## Picking one of the crystals of four elements by its effective hole mass

Which of 12 crystals of four elements has an effective hole mass of 0.7 mₑ, within 0.1 mₑ? We calculate the effective hole mass with AM05 in VASP, one candidate at a time.

Here are the values of band gap for the candidates, known from earlier calculations.

```
candidate   structure  band gap (eV)
Zn4TeSe2S          Pm          0.749
GaCuTeS            Cc          0.585
MgZn3Cd2O6       P31m          0.718
BaZrAl2O6      P4/mmm          1.722
Si2GeSnO8        Imm2          2.542
AlB2PN2         I-4m2          0.830
LuYV2O8           I-4          2.555
Ti2Pt2SiGe      P-4m2          0.855
ZrGeSn2O8        Pmm2          0.863
Y2AlGa3N6          Cm          1.730
NbInPb2O6        Amm2          2.803
ScAl4BN6         P3m1          2.360
```

Earlier results for crystals of four elements show that those with a larger band gap mostly have a larger effective hole mass as well. We use this to guide the choice among the candidates. The first candidate is AlB2PN2, and its effective hole mass comes out at 0.4 mₑ. Too low. The next candidate should have a larger band gap, so we pick ZrGeSn2O8, with 0.863 eV, and get 1.7 mₑ. Too high. The next candidate should have a smaller band gap, so we pick Ti2Pt2SiGe, with 0.855 eV, and get 0.7 mₑ. This is the crystal that meets the target, found after three runs.